**Picking a crystal by its formation energy from crystals of space group C222**

Which of 12 crystals of space group C222 has a formation energy of -0.58 eV/atom, within 0.10 eV/atom? The formation energy is calculated with PBE in CP2K 2026.2, one candidate at a time.

Already available for every candidate is its mean atomic mass:

| candidate | mean atomic mass (u) |
|---|---|
| TiNb2Si6 | 44.7 |
| Ti2NbO6 | 31.6 |
| Zr2WMoSi8 | 57.2 |
| GePb2O6 | 64.8 |
| Ni2WMoSi8 | 51.8 |
| Zr2GeO6 | 39.0 |
| AuPdSb8 | 127.7 |
| Al8CoCu2Pt | 49.7 |
| Sr2Ni3CuAs4 | 71.5 |
| ZrHf2TaO8 | 63.1 |
| Nb3VO8 | 38.1 |
| ZnCoSn8 | 107.4 |

Among crystals of space group C222, a higher mean atomic mass has mostly gone with a higher formation energy in earlier results, and the search uses this. The calculation for GePb2O6, the first candidate, yields -0.72 eV/atom. The value falls short of the target, so the next candidate has a higher mean atomic mass. Sr2Ni3CuAs4, at 71.5 u, gives -0.60 eV/atom. This crystal matches the target value -0.58 eV/atom, so the search stops after two runs.